### Screening crystals that contain silicon for a target minimum direct gap

This search aimed to find, among 13 crystals that contain silicon, one whose minimum direct gap came within 0.20 eV of 2.50 eV. Each candidate was calculated in turn with r2SCAN using GPAW.

The table below gives the mean atomic mass of every candidate, which was known beforehand.

```
candidate,structure,mean atomic mass (u)
Zr2HfSiC4,P3m1,54.63
CdSiSbAs,I2_12_12_1,84.29
SiGe2,Imm2,57.78
MgSiO3,R-3c,20.08
Ca3SiSe,P3m1,45.46
HfSi2N4,P2_1/m,41.53
HfSiGe4N8,R3m,43.51
SiGeO4,Imm2,27.45
Y12SiO20,I23,42.88
SiGe3,R3m,61.49
MgZnSi2O6,Cm,24.18
Li2HgSiTe4,I-42m,94.12
Mg3Si2GeN6,P31m,23.81
```

In selecting candidates, I relied on the trend found earlier for crystals that contain silicon: those with a higher mean atomic mass mostly showed a smaller minimum direct gap. The first candidate was MgSiO3, whose minimum direct gap came out as 4.73 eV. The value exceeded the target, and Zr2HfSiC4, whose mean atomic mass of 54.63 u was higher, was calculated next. It gave 1.55 eV. A straight line through the last two results gave about 44.31 u for the mean atomic mass at the target. The candidate left closest to this was HfSiGe4N8, at 43.51 u, and it gave 2.38 eV. This was the crystal that had been sought, and the search ended there.